At which biaxial strain in the (001) plane does the density of states near the Fermi level of Fe (I4/mmm) reach 1.244 states/eV per atom, within 0.004 states/eV per atom? Calculations with PBEsol in FLEUR MaX-R8.1 should answer this. Relaxation of the structures was done separately, with PBE. The available settings are -1.5, -1, -0.5 and 0 %, and no others.

The first run, at 0 %, gives 1.304 states/eV per atom. Too high on the first run, at the edge of the range. Only one direction is left to search. With -1 %, the result is 1.242 states/eV per atom. So the setting is -1 %, giving 1.242 states/eV per atom against a target of 1.244 states/eV per atom. In total the search took two runs.